Among 10 films with (010) faces, one is sought whose electron affinity is 3.8 eV, within 0.1 eV. Each candidate is calculated in turn, using PBE in CP2K 2026.2. These calculations start from structures relaxed with PBEsol. Below, the band gap of each candidate is given. All values stem from earlier calculations.

```
candidate         crystal structure             film  band gap (eV)
Sc2Sb2Te5Se(010)                 Cm            4.0 Å          0.948
RbK5Cl6(010)                   C2/m            6.7 Å          4.062
Si3Ge3SnC(010)                   Cm            3.8 Å          0.666
GaBSO2(010)                    Ima2            9.0 Å          1.099
Si3Sn(010)                     Fmm2  4.8 Å, H-capped          1.125
GaAl3N4(010)                     Cm            6.3 Å          2.623
NaLiH4N2(010)                  Fdd2           10.5 Å          2.352
AlGa3As2P2(010)                  Cm            5.9 Å          0.307
LaSbO4(010)                    Pbcn            6.5 Å          2.620
SiO2(010)                    Pna2_1            7.1 Å          4.280
```

Earlier results for films with (010) faces show that those with a larger band gap mostly have a smaller electron affinity. This guides the choice.

Sc2Sb2Te5Se(010) is the first candidate. Its electron affinity is 4.0 eV.

This is too high. So the next candidate should have a larger band gap. It is Si3Sn(010), with a band gap of 1.125 eV. It gives 3.9 eV.

The result for Si3Sn(010) is 3.9 eV. This meets the target.